## Finding the biaxial strain in the (0001) plane that gives Ti4C3N (R-3m) a target density

Using PBE in VASP, I searched for the biaxial strain in the (0001) plane that gives Ti4C3N (R-3m) a density of 5.224 g/cm³, within 0.010 g/cm³. My calculations cover -3, -2, -1 and 0 % and nothing else.

I start at 0 %, which gives 4.995 g/cm³. The value so far is too low. Since stretching a crystal usually lowers its density, I moved to -2 %, which gave 5.148 g/cm³. The last two runs, joined by a straight line, point to about -3.0 %. I take -3 % as the nearest setting and obtain 5.227 g/cm³. This result is within the tolerance, which ends the search after three runs.